### Crystals that contain zinc with a given effective electron mass

This entry searches 13 crystals that contain zinc for an effective electron mass of 0.263 mₑ within 0.010 mₑ. Each candidate is calculated in turn with PBE+D3 in SIESTA. The following values of minimum direct gap come from earlier calculations on the candidates.

```json
[
  {"candidate": "MgZnO2", "structure": "R-3m", "minimum direct gap (eV)": 2.899},
  {"candidate": "Zn3Cd5Te8", "structure": "Cm", "minimum direct gap (eV)": 0.861},
  {"candidate": "MgZn2CdTe4", "structure": "P-4m2", "minimum direct gap (eV)": 1.413},
  {"candidate": "MgZn4Se5", "structure": "R3m", "minimum direct gap (eV)": 1.536},
  {"candidate": "Zn2TeSe", "structure": "P3m1", "minimum direct gap (eV)": 0.557},
  {"candidate": "ZnCd5Se4S2", "structure": "P3m1", "minimum direct gap (eV)": 0.847},
  {"candidate": "ZnGeN2", "structure": "Pna2_1", "minimum direct gap (eV)": 1.783},
  {"candidate": "Na2ZnSiO4", "structure": "C222_1", "minimum direct gap (eV)": 3.417},
  {"candidate": "Zn3Cd4Te6Se", "structure": "Cm", "minimum direct gap (eV)": 0.839},
  {"candidate": "ZnSnO3", "structure": "Pnma", "minimum direct gap (eV)": 0.886},
  {"candidate": "ZnGeP2", "structure": "Pna2_1", "minimum direct gap (eV)": 1.127},
  {"candidate": "ZnSiN2", "structure": "Pna2_1", "minimum direct gap (eV)": 3.859},
  {"candidate": "MgZn2PbTe4", "structure": "P-4m2", "minimum direct gap (eV)": 1.573}
]
```

Earlier results for crystals that contain zinc show that those with a larger minimum direct gap mostly have a larger effective electron mass. This trend guides the choice of candidates, and it applies only to crystals that contain zinc.

The first candidate is ZnCd5Se4S2, with an effective electron mass of 0.097 mₑ. Too low: the search moves to a larger minimum direct gap, choosing ZnGeN2 (1.783 eV). The result is 0.170 mₑ. Drawing a straight line through the last two results gives a minimum direct gap near 2.975 eV. MgZnO2, with 2.899 eV, is the closest left and gives 0.263 mₑ. This crystal is the one that was looked for. No further candidates are checked.